### Finding the share of Al replaced by Ga that gives Al4PN3 (Pm) the wanted density

The target was a density of 4.6 g/cm³ for Al4PN3 (Pm), with a tolerance of 0.1 g/cm³, and the setting to find was the share of Al replaced by Ga. All runs used SevenNet-l3i5 in SevenNet 0.13.0. The set of settings open to calculation was 0, 25, 50, 75 and 100 %, and nothing else.

The starting point was 75 %, and the run there gave 4.8 g/cm³. Too high, and one point was not enough to know the direction. A second run at 50 % gave 4.2 g/cm³. In the end there was no suitable setting. The target of 4.6 g/cm³ fell between the results of 50 % and 75 %, adjacent settings whose values both lay outside the tolerance. The nearer one was 75 %, with 4.8 g/cm³, and a linear estimate placed the target near 67 %.